Searching crystals of space group Pm for a chosen formation energy

In this example, the question is which of 11 crystals of space group Pm has a formation energy of -1.9286 eV/atom, within 0.0700 eV/atom. We calculate the formation energy for one candidate at a time, using PBEsol in Quantum ESPRESSO. Before we start, let's look at the volume per atom of each candidate, as found in earlier calculations.

\begin{tabular}{lr}
\hline
candidate & volume per atom (Å³) \\
\hline
ScAlB2N4 & 8.50 \\
Ta3VO10 & 13.33 \\
Mg2Zn3Cd3O8 & 13.34 \\
CoPtIr2Si4 & 13.65 \\
NiPd2PtSiGe3 & 14.95 \\
SiGe4SnN8 & 12.70 \\
Ni2CuAg3Sn2 & 15.44 \\
Pd4Si3Ge & 14.88 \\
PtIrSiGe & 15.06 \\
AlGa3Sb3P & 26.37 \\
ZrHfCN & 12.04 \\
\hline
\end{tabular}

Earlier results for crystals of space group Pm show that those with a larger volume per atom mostly have a higher formation energy. We can use this to guide the choice.

1. The first candidate is Ta3VO10, and its formation energy comes out as -2.7543 eV/atom.
2. That falls short, so the next candidate is Ni2CuAg3Sn2, with a larger volume per atom of 15.44 Å³. Its result is -0.0097 eV/atom.
3. Next, we draw a straight line through the last two results. It meets the target near a volume per atom of 13.96 Å³, so we take CoPtIr2Si4, the closest remaining candidate at 13.65 Å³, and get -0.7113 eV/atom.
4. Because the result is too high, we choose Mg2Zn3Cd3O8, whose volume per atom of 13.34 Å³ is smaller. Its result is -1.5639 eV/atom.

So far the search has not found a match. From the results and the rule that guided the search, the crystal we want should have a volume per atom between 13.33 Å³ and 13.34 Å³, yet none of the remaining candidates falls in that range. The closest result came from Mg2Zn3Cd3O8, with -1.5639 eV/atom.